I looked for the strain along [001] under uniaxial stress that gives Ge (diamond) a mean nearest-neighbour distance of 2.491 Å, allowing 0.001 Å either way. The calculations use PET-OMat-S in UPET 0.3.1. The available runs cover -2, -1, 0, +1 and +2 % and nothing in between.

My first calculation is at +2 %. It gives 2.506 Å. With the value too high, I used what is known from physics: stretching a crystal usually moves its atoms apart. That pointed me to +1 %, and the run gave 2.502 Å. A straight line through the last two runs reaches the target at about −1.7 %. The nearest setting available is −2 %, which gives 2.491 Å. This lies close enough to the target of 2.491 Å, and I stopped after three runs.